We searched among 12 cadmium-doped crystals for one with a change in volume per atom of -0.463 %, within 0.090 %, calculating the change in volume per atom of one candidate at a time with PBEsol in the unnamed plane-wave code. The distance to the site's neighbours of each candidate was already known from earlier calculations and is listed below.

```
candidate     crystal structure                      defect  mean distance to neighbours (Å)
AlIn6As7                     Cm  Cd-doped, cell of 28 atoms                           2.6074
Al5Ni3                     C2/m  Cd-doped, cell of 32 atoms                           2.7145
AlAgS2                     P3m1  Cd-doped, cell of 36 atoms                           2.6144
Si3N4                      P31c  Cd-doped, cell of 28 atoms                           2.0795
Ga8In2Sb5As5                 Cm  Cd-doped, cell of 40 atoms                           2.7025
ScInPdPt                  F-43m  Cd-doped, cell of 32 atoms                           2.8239
MgHgS2                       Cm  Cd-doped, cell of 32 atoms                           2.5173
GaInP2                    P-4m2  Cd-doped, cell of 32 atoms                           2.5207
In2Pt              antifluorite  Cd-doped, cell of 24 atoms                           2.7913
In                       I4/mmm  Cd-doped, cell of 27 atoms                           3.2834
TiZnO3                      R3c  Cd-doped, cell of 40 atoms                           2.2817
MgHg3Te4                  I-42m  Cd-doped, cell of 32 atoms                           2.8084
```

For cadmium-doped crystals, earlier results indicated that a larger distance to the site's neighbours mostly went with a smaller change in volume per atom. We used this to choose among the candidates. A first run was made for Cd-doped AlAgS2, giving 1.831 %. Being too high, the result led to the choice of Cd-doped In, a crystal with a larger distance to the site's neighbours of 3.2834 Å, which yielded -0.466 %. The result was within the tolerance of the target, which identified this crystal as the one sought.